### Tuning the volume per atom of KCl (rock salt) by adjusting the biaxial strain in the (110) plane

For KCl (rock salt), the aim is a volume per atom of 31.14 Å³ within 0.07 Å³. The biaxial strain in the (110) plane is varied, and each setting is calculated with PBEsol in the unnamed code. The calculations are restricted to the following settings: -2, -1, 0, +1 and +2 %.

A first calculation at -1 % gives a value of 30.06 Å³. Because stretching a crystal usually gives it more volume, a result that is too low tells us which side of the range to try next. We therefore choose +1 % and obtain 30.80 Å³. A straight line through the last two runs reaches the target at about +1.9 %. The nearest available setting is +2 %, which gives 31.18 Å³. This is within the tolerance of the target, so the search ends here.